**Finding a crystal with a set density among crystals that contain arsenic**

Out of 13 crystals that contain arsenic, we want the one with a density of 5.65 g/cm³ within 0.20 g/cm³. The density comes from PBEsol calculations in VASP, done candidate by candidate. The table below lists the mean atomic mass of each candidate, which is already known.

| candidate | mean atomic mass (u) |
|---|---|
| Mg3As2 (C2/m) | 44.55 |
| Al3InAs2P2 (Pmm2) | 50.94 |
| Al3Ga4As6P (I-4m2) | 60.02 |
| Sr10As5Br4Cl (R-3m) | 80.29 |
| CoNiAs2 (Pmma) | 66.87 |
| Ga4AsN3 (Cm) | 49.48 |
| Al4Ga2AsN5 (Cm) | 32.69 |
| GaInAsP (R3m) | 72.61 |
| In4AsPN2 (Pm) | 74.15 |
| NaAs (P2_12_12_1) | 48.96 |
| Lu2AsN (P3m1) | 109.72 |
| In4As3P (Cm) | 89.38 |
| Ga2In3Sb3As2 (Cm) | 99.90 |

Earlier results tell us that for crystals that contain arsenic, the density is mostly higher when the mean atomic mass is higher. That guides the choice here.

The first candidate is Lu2AsN. Its density comes out as 8.18 g/cm³. To bring the value down we choose a lower mean atomic mass: GaInAsP has 72.61 u and gives 5.01 g/cm³. Drawing a straight line through the last two points, we expect the target near a mean atomic mass of 80.10 u. So we take Sr10As5Br4Cl (80.29 u) and get 4.21 g/cm³. The value for Sr10As5Br4Cl moved the wrong way, which shows that the mean atomic mass is not the whole story. We keep going. To bring the value up we choose a higher mean atomic mass: Ga2In3Sb3As2 has 99.90 u and gives 5.64 g/cm³. This is within the tolerance, so the search ends with this crystal after four runs.